We have 9 crystals that contain cadmium and want one with a cohesive energy of 1.593 eV/atom, give or take 0.030 eV/atom. The cohesive energy is obtained from Hartree-Fock calculations in VASP, for one candidate after another. Structural relaxation was carried out earlier with HSE06 and not repeated for these calculations.

As a guide, the following table lists the mean atomic mass of each candidate, which is known beforehand.

```
candidate           mean atomic mass (u)
MgCdS2 (P3m1)                      50.21
CdSe (zinc blende)                 95.69
CdS (rock salt)                    72.23
CdS (zinc blende)                  72.23
CdCN2 (R-3m)                       38.11
AlCdAsS (R3m)                      61.59
MgCdSe2 (P-4m2)                    73.66
MgCdS2 (P-4m2)                     50.21
GaCdAsS (R3m)                      72.28
```

For crystals that contain cadmium, previous results suggest that the cohesive energy is mostly lower where the mean atomic mass is higher. The choice is guided by this. The first candidate is MgCdS2 (P3m1), with a cohesive energy of 2.330 eV/atom. The value exceeds the target, so we turn to a crystal with a higher mean atomic mass. For CdSe, at 95.69 u, the result is 1.585 eV/atom. This is the crystal we were looking for, and the search ends here.